Calculations with PBEsol in GPAW 26.7.0, performed for one candidate at a time, were used to find which of 15 crystals with the half-Heusler structure has a longitudinal speed of sound of 3.724 km/s, within 0.100 km/s.

Earlier calculations provide the mean nearest-neighbour distance for every candidate, as given below.

```
candidate  mean nearest-neighbour distance (Å)
TiCoP                                     2.34
NbCoSi                                    2.41
HfPtGe                                    2.65
NaZnP                                     2.62
VFeBi                                     2.54
HfNiGe                                    2.51
ScPdSb                                    2.72
InNiSb                                    2.67
HfPdGe                                    2.63
TaNiSi                                    2.43
CaAuAs                                    2.81
LiInSi                                    2.68
ZnCuAs                                    2.52
YPtBi                                     2.88
YNiBi                                     2.76
```

Guided by earlier results for crystals with the half-Heusler structure, candidates were chosen on the basis that a larger mean nearest-neighbour distance mostly goes with a lower longitudinal speed of sound among them.

For HfPdGe, the first candidate, the calculated longitudinal speed of sound is 4.666 km/s. Being too high, the value calls for a larger mean nearest-neighbour distance. For ScPdSb, with 2.72 Å, the result is 4.971 km/s. For ScPdSb, the value departs from the target despite the rule of thumb, showing that the mean nearest-neighbour distance is not all that matters. We proceeded with the search. Next, YPtBi was chosen for its larger mean nearest-neighbour distance of 2.88 Å, since the previous value was too high. It yields 3.790 km/s. With this result within the tolerance, the crystal meets the target of 3.724 km/s, and no further candidates were examined.